Runs in VASP with PBEsol are used to find the shear strain between [001] and [010] at which the mean nearest-neighbour distance of W3Mo5 (C2/m) comes to 2.6687 Å, to within 0.0020 Å. The choice is restricted to 0, +2.25, +4.5 and +6.75 %.

Starting at 0 %, the value comes out at 2.7163 Å. +2.25 % comes next and gives 2.7020 Å. The opening run, made at the end of the range, came out too high, which left only one direction to search.

The last two runs, joined by a straight line, point to about +7.5 %. The run is made at +6.75 %, the nearest setting, and gives 2.6691 Å. That meets the target of 2.6687 Å within the tolerance, so no further runs are needed.